## Finding the right maximum zone-centre phonon frequency without LO shift among crystals of space group P3m1

The aim here is to find, among 11 crystals of space group P3m1, one with a maximum zone-centre phonon frequency without LO shift of 277.95 cm⁻¹ to within 10.00 cm⁻¹. Each candidate is calculated in turn using PET-OMat-S+D3(BJ) in UPET. For guidance, the table below gives the known mean atomic mass of every candidate.

```
candidate    mean atomic mass (u)
Ga5InBi3As3                109.60
LuCuIN                      94.86
AlGa2In3As6                 80.03
Al3Ga5Se8                   66.33
In8Te3Se3S2                100.15
ZnPbTe2                    131.94
Al3Ga3As5P                  57.97
Ga2In2TeSe3                 91.70
Al3Ga5Te8                   90.65
ZnCdO2                      52.45
Ga4Te3Se                    92.58
```

For crystals of space group P3m1, a higher mean atomic mass has mostly gone along with a lower maximum zone-centre phonon frequency without LO shift in earlier results. That trend guides which candidate to try.

Our first calculation, for AlGa2In3As6, yields 352.06 cm⁻¹. With the result above the target, we try Ga4Te3Se, whose mean atomic mass of 92.58 u is higher. Its result is 281.31 cm⁻¹. It therefore matches the target of 277.95 cm⁻¹, and the search is complete.